## The maximum zone-centre phonon frequency without LO shift of crystals of space group R-3m: a screening for a specified value

This search aims to identify, among 11 crystals of space group R-3m, one whose maximum zone-centre phonon frequency without LO shift equals 522.6 cm⁻¹ within 20.0 cm⁻¹. The maximum zone-centre phonon frequency without LO shift of each candidate is computed individually with PET-OMAD-S in UPET. For each candidate, the volume per atom has already been calculated. The values are as follows.

```
candidate,volume per atom (Å³)
NaScSe2,22.46
Ag5Pt3,15.82
Sn2NCl,19.77
KScO2,13.43
Si2B13,9.00
HfVN2,9.95
NaGaSe2,21.43
Zn6As3P,19.37
Hf3Sn3N8,13.15
Sr2Zn4InTl,22.10
Ga4Cl7,26.06
```

Among crystals of space group R-3m, earlier results indicate that a larger volume per atom mostly goes with a lower maximum zone-centre phonon frequency without LO shift. The search uses this as a guide. The first calculation concerns Sr2Zn4InTl. Its maximum zone-centre phonon frequency without LO shift comes out at 162.1 cm⁻¹. The result lies below the target. Moving to a smaller volume per atom, the next candidate is Ag5Pt3 (15.82 Å³), which gives 202.0 cm⁻¹. To bring the result up, a candidate with a smaller volume per atom is needed. The next calculation is for Si2B13, with a volume per atom of 9.00 Å³, and gives 1008.8 cm⁻¹. From the last two results, a straight line gives a volume per atom of about 13.11 Å³ as the estimate for the target. The candidate closest to it among those remaining is Hf3Sn3N8 (13.15 Å³), for which the calculation gives 731.4 cm⁻¹. The result lies above the target. Moving to a larger volume per atom, the next candidate is KScO2 (13.43 Å³), which gives 514.2 cm⁻¹. This crystal is therefore the one sought, and the search ends here.